# Volume per atom of AlBiAsP (Pmm2) as a function of pressure

For AlBiAsP (Pmm2), we look for the pressure that brings the volume per atom to 26.862 Å³, to within 0.040 Å³, using PBEsol calculations in GPAW 26.7.0. For this, the options are 0, 0.5, 1 and 2 GPa, with nothing outside that list.

The first run, at 0 GPa, gives 27.121 Å³. The current value is too high. It is known that pressure lowers the volume per atom, so 0.5 GPa is the sensible next setting. It gives 26.886 Å³. Close enough to 26.862 Å³, so no further runs are needed.